The aim here is to find the biaxial strain in the (100) plane at which the band gap of Sc2TeS2 (Immm) reaches 1.483 eV, within 0.010 eV. The calculations use TASK in GPAW 26.7.0. The geometries were not relaxed in this step, but earlier with r2SCAN. Calculations were possible only at 0, +1.5, +3 and +4.5 %.

We start at 0 %, which gives 1.548 eV.

Because the starting setting was already at the edge of the range, a result that is too high leaves the search with only one direction to move in. Trying +1.5 % next gives 1.477 eV.

The result is within the tolerance, so the search is complete after two runs in total.

If we interpolate between the runs, a value of exactly 1.483 eV would lie near +1.37 %.